We ask which of 15 crystals of space group I4/m that contain nitrogen has a density of 4.318 g/cm³, within 0.400 g/cm³. We compute the density for one candidate at a time with PBEsol in VASP 6.6.1. The following table gives the known mean atomic mass for all candidates.

| candidate | mean atomic mass (u) |
|---|---|
| YAl4N5 | 26.7 |
| ZrTi4N5 | 35.3 |
| Ti4CrN5 | 31.3 |
| Sc4GaN5 | 32.0 |
| VW4N5 | 85.6 |
| V4N5 | 30.4 |
| HfTi4N5 | 44.0 |
| Nb4CN4 | 48.9 |
| Ta4N5 | 88.2 |
| ZrHf4N5 | 87.5 |
| HfV4N5 | 45.2 |
| Nb4N5 | 49.1 |
| Ta4VN5 | 84.5 |
| V4CrN5 | 32.6 |
| Zr4CrN5 | 48.7 |

The choice of candidates follows a trend in earlier results for crystals of space group I4/m that contain nitrogen. There, a higher mean atomic mass mostly comes with a higher density. Nb4CN4 is calculated first. The result is 7.177 g/cm³. This exceeds the target. The next candidate has a lower mean atomic mass. We choose V4N5, with 30.4 u, which yields 5.707 g/cm³. The result is too high. We therefore pick a crystal with a lower mean atomic mass: YAl4N5, at 26.7 u. It gives 4.558 g/cm³. This crystal is therefore the one sought, and the search ends.